Setting the Fermi velocity of InTe (rock salt) through control of pressure

Calculations with AM05 in SIESTA serve to establish the pressure at which InTe (rock salt) attains a Fermi velocity of 10.28 ×10⁵ m/s, within 0.05 ×10⁵ m/s. The available runs are restricted to the settings 0, 1, 2 and 4 GPa.

A first calculation at 4 GPa gives 11.09 ×10⁵ m/s. Because the initial run was made at the extreme setting and its value was too high, the search could continue in one direction only. At 1 GPa the value is 10.30 ×10⁵ m/s. The value is within the tolerance of the target, so the search stops here, after two runs in total.